The question in this section is which of 10 films with (010) faces has an ionisation energy of 4.63 eV, to within 0.07 eV. The ionisation energy was calculated one candidate at a time with PBEsol in GPAW 26.7.0.

For each of the candidates, the band gap is known from previous calculations. These values are given below.

```
candidate	crystal structure	film	band gap (eV)
HfSnO4(010)	P2_1/c	9.6 Å	2.5
LiGaS2(010)	Pna2_1	3.9 Å	3.1
MnZnCdTe3(010)	Imm2	6.6 Å	0.1
In2IBr(010)	Amm2	4.6 Å	1.8
In3SbAsP(010)	Cm	6.5 Å	0.3
Hg2TeSe(010)	Pmc2_1	7.7 Å	0.4
AgBi2S3Br(010)	P2_1/m	6.0 Å	1.0
InBiS3(010)	P2_1/m	5.8 Å	1.1
Ga2Se3(010)	Cc	17.5 Å	1.3
ZnSiN2(010)	Pna2_1	12.5 Å	2.6
```

Previous results indicate that, for films with (010) faces, those with a larger band gap tend to have a higher ionisation energy as well. I used this to select the candidates.

1. For the first candidate, LiGaS2(010), the ionisation energy is 6.57 eV.
2. Since the result is too high, I moved to AgBi2S3Br(010), whose band gap is smaller at 1.0 eV, and this gives 5.66 eV.
3. The value is above the target, so the next candidate has a smaller band gap. This is MnZnCdTe3(010) (0.1 eV), which gives 4.62 eV.

This is close enough to 4.63 eV to meet the tolerance, so this crystal is the one that was wanted.